This page follows a search among 13 molybdenum-doped crystals that contain nitrogen for a substitution energy of 2.39 eV, within 0.10 eV. Each candidate gets its own MACE-MPA-0 calculation in MACE.

The table below lists the change in volume per atom of each candidate from earlier calculations.

\begin{tabular}{lrrr}
\hline
candidate & crystal structure & defect & change in volume (\%) \\
\hline
Ta2NbN3 & P3 & Mo-doped, cell of 36 atoms & 0.07 \\
HfNbCN & R3m & Mo-doped, cell of 28 atoms & -0.76 \\
Zr2InN & P6\_3/mmc & Mo-doped, cell of 32 atoms & -0.86 \\
ZrWN2 & P-6m2 & Mo-doped, cell of 32 atoms & 1.24 \\
Zr5C3N2 & R-3m & Mo-doped, cell of 30 atoms & -1.27 \\
ZrHfTi2N4 & Pmmm & Mo-doped, cell of 32 atoms & -1.31 \\
Ti3NbCN3 & R3m & Mo-doped, cell of 32 atoms & 0.32 \\
TaNbN2 & Cmc2\_1 & Mo-doped, cell of 32 atoms & -0.41 \\
V2N3 & P-3m1 & Mo-doped, cell of 35 atoms & 1.10 \\
ZrN & rock salt & Mo-doped, cell of 32 atoms & -0.82 \\
NbCrN & P4/nmm & Mo-doped, cell of 24 atoms & 1.25 \\
HfN & rock salt & Mo-doped, cell of 32 atoms & -0.35 \\
ZrHfN2 & P-6m2 & Mo-doped, cell of 36 atoms & -0.94 \\
\hline
\end{tabular}

Earlier results for molybdenum-doped crystals that contain nitrogen show that those with a larger change in volume per atom mostly have a lower substitution energy. We use this to guide the choice. For Mo-doped ZrWN2, the first candidate, we get -1.12 eV. The value falls short, and Mo-doped ZrHfTi2N4 (change in volume per atom -1.31 %, which is smaller) comes next, giving 2.39 eV. The search therefore ends with this crystal as the one we are looking for.